We look for the biaxial strain in the (001) plane at which NbGa2Ni9 (P4/mmm) has a density of 9.139 g/cm³. A difference of 0.020 g/cm³ is allowed. The runs use PET-OMat-S in UPET. The available settings are -2, -1, 0, +1 and +2 %. Runs at any other setting are not possible.

At +1 %, the first run gives 8.906 g/cm³. With the value too low, and knowing that stretching a crystal usually lowers its density, we choose 0 %. This run gives 8.978 g/cm³.

A linear estimate puts the target at about −2.2 %. We choose the nearest setting, −2 %. The run gives 9.141 g/cm³. It is within the tolerance. So three runs were enough to reach the target.